Identification of a crystal with a specified bulk modulus among crystals that contain sulfur

Among 8 crystals that contain sulfur, a crystal with a bulk modulus of 36.89 GPa ± 1.00 GPa is sought. Candidates are calculated one after another using the unnamed code at the rVV10 level.

Values of formation energy from earlier calculations are given for all candidates in the following table.

| candidate | structure | formation energy (eV/atom) |
|---|---|---|
| Sn4TeS7 | P3m1 | -0.4226 |
| Zr3SiS8 | P-3m1 | -1.3446 |
| ZrSi3S8 | P-3m1 | -0.7733 |
| Zr2Sn2SeS7 | P3m1 | -1.0688 |
| H5C4SNO4 | P-1 | -0.5302 |
| Hf2Sn2SeS7 | P3m1 | -1.0627 |
| AsH5C4SO4 | P-1 | -0.4302 |
| PH5C4SO4 | P-1 | -0.4520 |

Among crystals that contain sulfur, a higher formation energy has mostly been found together with a lower bulk modulus in earlier results, and the search is guided accordingly.

The search begins with Sn4TeS7, giving 33.43 GPa.

Being below the target, the result points to a lower formation energy. For H5C4SNO4 (formation energy -0.5302 eV/atom), the calculation gave 13.94 GPa.

The result for H5C4SNO4 moved away from the target, contrary to the rule of thumb, so the formation energy is evidently not the only factor. The search continues. To bring the value up, the next pick had a lower formation energy. It was Zr2Sn2SeS7, whose formation energy was -1.0688 eV/atom, and the result was 37.22 GPa.

The result lies within the tolerance, and the crystal is taken as the one that was looked for.